**Searching crystals of space group I4_1/amd that contain oxygen for a chosen minimum direct gap**

Among 8 crystals of space group I4_1/amd that contain oxygen, one with a minimum direct gap of 1.44 eV, within 0.10 eV, is wanted. The calculations are done with PBEsol in the unnamed code, candidate by candidate.

From earlier calculations, the candidates have the following values of formation energy.

```
candidate,formation energy (eV/atom)
LuVO4,-3.04
SrCu2O2,-1.40
ZnAg2O4,-0.38
HfO2,-3.53
TaBO4,-2.79
CaAg2O2,-1.16
MgCr2O4,-2.24
YPO4,-3.12
```

Earlier results for crystals of space group I4_1/amd that contain oxygen show that those with a higher formation energy mostly have a smaller minimum direct gap. We use this to guide the choice of the next candidate.

1. The search starts with LuVO4, which gives 2.91 eV.
2. Too high. The next choice is MgCr2O4, with a higher formation energy of −2.24 eV/atom, and it yields 1.38 eV.

The search ends here, as this crystal matches what we were looking for.